Calculations with PBE in SIESTA were used to determine at which biaxial strain in its plane the film height of TaSe2 (single layer) comes to 3.372 Å, within 0.004 Å. Runs are available at -2, -1, 0, +1 and +2 % and at no other settings, which means the setting in question can only be one of these.

The search begins at 0 %, where the result is 3.392 Å. This is too high, and since one run alone does not show which way to go, a second run is made at +1 %, giving 3.370 Å. This satisfies the tolerance, and the search is complete.